From a set of 11 single layers, a crystal with an ionisation energy of 5.44 eV is sought, with a tolerance of 0.04 eV. The ionisation energy is computed for one candidate at a time using HSE06@PBE in GPAW. All calculations were performed on structures that had been relaxed beforehand with r2SCAN+rVV10.

Values of the band gap from earlier calculations are available for each candidate and are shown in the table below.

```
candidate	band gap (eV)
BiSb5Te6Se3	1.08
NbSn2BiO6	3.93
CdH2O2	3.89
GeBiSbTe4	1.21
PbPTe3	1.58
GeSnS3	2.69
MoSe2	1.94
TlF	4.45
Ge2Sb2Se5	0.89
W2Te3S	1.50
SnPS3	2.34
```

The selection of candidates is guided by earlier results for single layers, in which a larger band gap mostly goes with a higher ionisation energy.

The first candidate is W2Te3S, whose ionisation energy comes out as 4.84 eV.

As the result is too low, a candidate with a larger band gap is taken next. For GeSnS3 (2.69 eV), the calculation gives 6.09 eV.

A linear estimate from the two most recent results puts the target near a band gap of 2.07 eV. The nearest remaining candidate is MoSe2 (1.94 eV), which yields 5.41 eV.

With this result the search is complete after three runs. The crystal matches 5.44 eV within the tolerance.